### GaP (zinc blende): density against share of P replaced by As

Runs with PBE in VASP are used to find the share of P replaced by As at which GaP (zinc blende) reaches a density of 4.00 g/cm³. A deviation of up to 0.05 g/cm³ is accepted. We can run at 0, 25, 50, 75 and 100 %. No other settings are possible.

We start at 25 %. The result is 4.31 g/cm³.

This lies above the target. A second run at 50 % should show which way to go. It yields 4.58 g/cm³.

The result moved away from the target. Reversing the direction, we run at 0 % and get 4.01 g/cm³.

This is within the tolerance of the target, 4.00 g/cm³. The search ends here, after three runs.